This search looks for the pressure that gives Sn2CO2 (I-4m2) a band gap of 1.365 eV, within 0.010 eV. All runs use HSE06@PBE in GPAW 26.7.0. Before these calculations, all structures were relaxed with PBEsol. The available settings are 0, 1.5, 3 and 6 GPa, and no others can be run.

The first run, at 0 GPa, gives 1.335 eV.

With the first run at one end of the range and its value too low, the remaining choices all lie on one side. Running 3 GPa gives 1.468 eV.

The target lies between the results at 0 GPa and 3 GPa, so we try 1.5 GPa, which lies between them. It gives 1.401 eV.

The search ends without a match. The target of 1.365 eV lies between the results for 0 GPa and 1.5 GPa, which are neighbouring settings, but neither result is within the tolerance. The closest is 0 GPa with 1.335 eV. A straight line between the two results would reach the target at about 0.7 GPa.